## Search over biaxial strain in the (11-20) plane for the mean nearest-neighbour distance of Mg3Si2SnN6 (P31m)

Mg3Si2SnN6 (P31m), mean nearest-neighbour distance. Want 1.8489 Å, within 0.0007 Å. Will scan biaxial strain in the (11-20) plane. PET-OMAD-S calculations in UPET 0.3.1. We can compute at -1, 0, +1 and +2 % and at no other settings.

At 0 % the value is 1.8449 Å. Value too low at this point. Stretching a crystal usually moves its atoms apart, so we try +2 % next. The run gives 1.8535 Å. From a straight line through the last two results: about +0.9 %. Nearest setting, +1 %, gives 1.8491 Å. This is within the tolerance of the target. The search ends.